I wanted to know at which thickness of a film with (110) faces the minimum direct gap of CdSe (zinc blende) would come to 3.41 eV, within 0.04 eV. This was worked out with PBE0@PBE calculations in GPAW. For the geometry, structures that had previously been relaxed with r2SCAN were used. The only settings at which runs could be carried out were 4.3, 6.5, 8.6 and 10.8 Å.

I started at 10.8 Å, which gave 2.69 eV. With the first result too low at the outermost setting, only one direction was left to search. I then ran 6.5 Å, and it gave 2.98 eV.

Since the last step moved toward the target without reaching it, the next run was made further on, at 4.3 Å, and gave 3.44 eV. This met the target: at 4.3 Å, the value was 3.44 eV, after three runs in total.